Search of crystals of space group Immm that contain oxygen for a set value of band gap

Among 13 crystals of space group Immm that contain oxygen, one with a band gap of 0.9 eV is wanted, to within 0.1 eV. The band gap is obtained for each candidate in turn with r2SCAN, using GPAW 26.7.0.

The following table lists the mean nearest-neighbour distance of the candidates, drawn from calculations carried out earlier.

```
candidate  mean nearest-neighbour distance (Å)
TiTa2NbO8                                2.008
TiNb3O8                                  1.976
Si3PbO8                                  1.814
Hf3SiO8                                  1.916
SiPb3O8                                  1.940
HfSiSn2O8                                1.912
HfSi2GeO8                                1.830
CuBiO2                                   1.917
Zr2HfSiO8                                1.917
Sr2PbO3                                  2.317
Sr2CuO3                                  2.141
TiSi2GeO8                                1.816
ZrTi3O8                                  1.966
```

Previous work on crystals of space group Immm that contain oxygen shows that a larger mean nearest-neighbour distance usually goes with a smaller band gap. Within crystals of space group Immm that contain oxygen, this serves as a guide when choosing which candidate to calculate.

1. For Hf3SiO8, the first candidate, the band gap comes out at 3.3 eV.
2. The value is too high. A crystal with a larger mean nearest-neighbour distance is taken next, Sr2CuO3 (2.141 Å), and gives 0.0 eV.
3. This is too low, so the next candidate has a smaller mean nearest-neighbour distance: TiTa2NbO8, with 2.008 Å. It gives 0.0 eV.
4. The result is below the target, which points to a crystal with a smaller mean nearest-neighbour distance. CuBiO2, whose mean nearest-neighbour distance is 1.917 Å, gives 0.9 eV.

The crystal sought has therefore been found, after four runs.